# Matching a wanted minimum direct gap within crystals that contain zinc

Which of 10 crystals that contain zinc has a minimum direct gap of 3.26 eV, within 0.06 eV? The minimum direct gap is calculated for one candidate at a time with HSE06@PBE in GPAW 26.7.0. Before these calculations, the crystal structures had been relaxed with r2SCAN. Below, the mean atomic mass is listed for each candidate. These values are already known.

| candidate | mean atomic mass (u) |
|---|---|
| MgZnO2 (I4_1/amd) | 30.4 |
| MgZnCd4Te6 (Cm) | 108.7 |
| Zn2CdTe3 (C222_1) | 104.3 |
| Zn4SeS3 (Pm) | 54.6 |
| ZnCdTe2 (Cm) | 108.2 |
| Zn4Cd2SnPbTe8 (Pm) | 114.6 |
| MgZn4O5 (Imm2) | 36.6 |
| Mg5ZnS6 (C2/m) | 31.6 |
| CaZn2O3 (I-4m2) | 36.5 |
| ZnSiP2 (I-42d) | 38.9 |

The choice of candidate follows a pattern seen earlier for crystals that contain zinc. Where the mean atomic mass is higher, the minimum direct gap is mostly smaller. First comes Zn4SeS3, whose minimum direct gap is 2.92 eV. This is too low, so a crystal with a lower mean atomic mass is next: ZnSiP2, with 38.9 u. It gives 2.01 eV. The result for ZnSiP2 moved away from the target, against the rule of thumb. So the mean atomic mass is not all that counts, and the search continues. To raise the result, we choose MgZnO2, whose mean atomic mass of 30.4 u is lower. The calculation gives 4.77 eV. Based on a straight line through the last two values, the target lies at a mean atomic mass of approximately 35.1 u. The closest candidate not yet calculated is CaZn2O3, at 36.5 u, and its result is 3.24 eV. That settles the search: this crystal is the one wanted.